### Search over biaxial strain in the (001) plane for a wanted minimum direct gap of GeO2 (C2/c)

It was to be found at which biaxial strain in the (001) plane the minimum direct gap of GeO2 (C2/c) comes to 3.287 eV, within 0.006 eV. For this, calculations were run with PBE in CP2K. Runs can only be carried out at the following settings: -0.8, 0, +0.8 and +1.6 %.

At 0 %, the first run gave 3.327 eV.

Too high a value was obtained, and one run does not show which way to go. A second run at −0.8 % gave 3.360 eV.

By a linear estimate through the last two runs, about +0.97 % would be needed. At +0.8 %, the nearest setting available, 3.286 eV was obtained.

With this result the target of 3.287 eV is reached within the tolerance, and the search was ended after three runs.